This problem asks for the biaxial strain in the (001) plane that brings the band gap of Cs2IBr (Heusler) to 5.665 eV, within 0.010 eV. Each run is a PBEsol0 calculation in PySCF. Before these calculations, the structures were relaxed with PBEsol. The settings for which runs can be made are limited to -1.6, -0.8, 0, +0.8 and +1.6 %. Values between or beyond these cannot be calculated.

At 0 %, the first calculation yields 5.836 eV. The value is too high, and with only one run the direction is undetermined. The second run, at +0.8 %, gives 5.755 eV. A linear estimate from the last two results places the target at about +1.69 %. The closest setting available, +1.6 %, gives 5.670 eV. This lies within the tolerance of the target value, and no further runs are needed.